Which of 13 crystals that contain oxygen has a minimum direct gap of 5.672 eV, within 0.040 eV? The minimum direct gap is calculated with PBE0@PBE in GPAW, one candidate at a time. The crystal structures were relaxed beforehand with LDA, a different method from the one used for the values here.

Before the search begins, the mean atomic mass is already available for every candidate, as shown below.

| candidate | structure | mean atomic mass (u) |
|---|---|---|
| Pb3AsPO8 | R3m | 65.8 |
| CaSnO3 | cubic perovskite | 41.4 |
| SiO2 | rutile | 20.0 |
| Sr2CdWO6 | I4/m | 56.7 |
| LuTaO4 | P-4m2 | 70.0 |
| Si2SnO6 | C2 | 30.1 |
| BaSrZr2O6 | P4/mmm | 50.3 |
| MgO | zinc blende | 20.2 |
| Ba2CaWO6 | I4/m | 59.5 |
| LiNbO3 | R-3c | 29.6 |
| BaBiClO2 | Cmcm | 82.8 |
| Ba2Cl2O | Ibam | 72.3 |
| Ba6Na2BiSbO12 | R-3 | 63.3 |

Earlier data on crystals that contain oxygen show a tendency that helps here. Those with a higher mean atomic mass mostly have a smaller minimum direct gap, and the next candidate is chosen accordingly. First calculated is MgO, and the result is 6.118 eV. That is too high, so the next candidate has a higher mean atomic mass: Si2SnO6, with 30.1 u. It gives 6.359 eV. Contrary to the rule of thumb, Si2SnO6 takes the value further from the target. Clearly the mean atomic mass is not the only factor, and we go on. Since the result lies above the target, we turn to a crystal with a higher mean atomic mass. This is CaSnO3, at 41.4 u, and it gives 5.688 eV. That is within the tolerance of the target, and this crystal is the one we wanted.